Which of 12 crystals of space group I4_1/amd that contain germanium has a formation energy of 0.148 eV/atom, within 0.030 eV/atom? I calculate the formation energy with PBE in VASP, one candidate at a time.

From earlier calculations I already know the volume per atom of each candidate:

| candidate | volume per atom (Å³) |
|---|---|
| TbNi9Ge2 | 12.7 |
| ErFe9Ge2 | 13.3 |
| HoMn9Ge2 | 13.0 |
| LuCo9Ge2 | 12.6 |
| In2CdGe2 | 25.6 |
| NdCo9Ge2 | 12.9 |
| PrCo9Ge2 | 13.0 |
| LaGe2 | 24.4 |
| TmFe8CoGe2 | 13.3 |
| GeO2 | 10.9 |
| SrMn9Ge2 | 13.7 |
| In2AgGe2 | 23.9 |

For crystals of space group I4_1/amd that contain germanium, earlier results suggest that the formation energy is mostly higher where the volume per atom is larger. I let this guide the search.

For LuCo9Ge2, the first crystal I calculate, the result is -0.162 eV/atom. The result lies below the target. Next I take SrMn9Ge2, with a larger volume per atom of 13.7 Å³, and obtain 0.153 eV/atom. This candidate is the one I wanted, found after two runs.